## AlNi (P2_13): locating a target mean nearest-neighbour distance as a function of thickness of a film with (001) faces

The thickness of a film with (001) faces at which the mean nearest-neighbour distance of AlNi (P2_13) reaches 2.3751 Å, within 0.0020 Å, is determined from PBE calculations performed with GPAW 26.7.0. Calculations were restricted to 4.6, 6.9, 9.3 and 11.6 Å.

The first run, at 9.3 Å, gives 2.4108 Å.
This exceeds the target, and with only one run available the direction of change is unknown. A run at 6.9 Å gives 2.4011 Å.
The last step went in the right direction but not far enough, so 4.6 Å is tried next, giving 2.3748 Å.
The tolerance is therefore satisfied, and the search was completed after three runs.